### Search over pressure for a wanted lattice parameter a of Rb2Se (antifluorite)

Using VASP 6.6.1 with PBEsol, the search determines the pressure at which the lattice parameter a of Rb2Se (antifluorite) equals 7.945 Å, within a tolerance of 0.020 Å. Runs are possible only at the following settings: 0, 1, 2 and 4 GPa.

The search begins at 1 GPa, where the calculation gives 7.806 Å.

The value obtained so far is too low. Because pressure usually shortens the lattice parameters, the search moves to 0 GPa, which gives 7.956 Å.

The value is close enough to the target, and the workflow ends the search at this point.